At which biaxial strain in the (001) plane does the net spin moment per atom of MnCoNi2 (Pmmm) reach 1.34 μB, within 0.01 μB? Runs with PBEsol in VASP answer this. Runs are restricted to -2.4, -1.6, -0.8 and 0 %, and the search is confined to these settings.

At 0 %, the first calculation gives 1.37 μB. The opening run, at the extreme setting, gave a value above the target. That leaves settings on a single side, and -1.6 % came next, with a result of 1.31 μB.

The last two runs, joined by a straight line, point to about -0.80 %. At -0.8 %, the nearest available setting, the result is 1.34 μB. Since the result is within the tolerance, the search ends.